Among 12 crystals of space group F-43m that contain nickel, we search for one with a mean nearest-neighbour distance of 2.5792 Å, within 0.0090 Å. Candidates are calculated one at a time with SevenNet-l3i5 in SevenNet.

Known values of the mean atomic mass for the candidates:

| candidate | mean atomic mass (u) |
|---|---|
| MnCoNiPb | 94.94 |
| MnCoNiSi | 50.16 |
| ZrZnNi4 | 65.23 |
| MnCoNiSn | 72.82 |
| TiNi4SiO8 | 31.34 |
| LiMgInNi | 51.19 |
| LiAlNi4Se8 | 64.32 |
| MnCoNiGe | 61.30 |
| GaNiCuPd | 74.60 |
| GaNiCuAu | 97.23 |
| ZrInNi4 | 73.47 |
| MnCoNi2 | 57.81 |

In crystals of space group F-43m that contain nickel, earlier results link a higher mean atomic mass mostly to a larger mean nearest-neighbour distance. This trend guides which candidate comes next.

The first candidate is MnCoNi2, with a mean nearest-neighbour distance of 2.4270 Å. The value is below the target. A candidate with a higher mean atomic mass, ZrInNi4 at 73.47 u, gives 2.5751 Å. With the target of 2.5792 Å met within tolerance, this crystal ends the search. In total, two runs were made.